At what strain along [100] under uniaxial stress does the maximum zone-centre phonon frequency without LO shift of Ga2InP3 (I-4m2) reach 375.3 cm⁻¹, to within 0.5 cm⁻¹? This is answered with a series of r2SCAN calculations in the unnamed plane-wave code. Runs are possible at -3.6, -2.4, -1.2 and 0 % and at no other setting.

The first run, at 0 %, gives 364.3 cm⁻¹. With the first run at the limit of the range giving too low a value, the remaining settings all lie on one side of it. Of these, -1.2 % is taken next. The result is 367.8 cm⁻¹.

Drawing a straight line through the two most recent points suggests about -3.8 %. The closest setting that can be used is -3.6 %, yielding 375.2 cm⁻¹. That is within the tolerance of the target value, and no further runs are needed.